Calculations with PBEsol, performed in VASP 6.6.1, are used to determine the strain along [001] under uniaxial stress at which the uniaxial stress of W3Mo2Si10 (C2/m) equals 2.150 GPa to within 0.400 GPa. Within this study, a crystal can be evaluated at -1, -0.5, +0.5 and +1 % only.

Starting at -0.5 %, one obtains -2.127 GPa.

The result up to this point is too low. Given that more stretching needs more tensile stress, the setting +1 % is examined next. It gives 4.128 GPa.

A linear estimate from the last two runs places the target near +0.53 %. The closest setting available is +0.5 %, which yields 2.081 GPa.

The target of 2.150 GPa is thereby met within the tolerance, and the search stops here.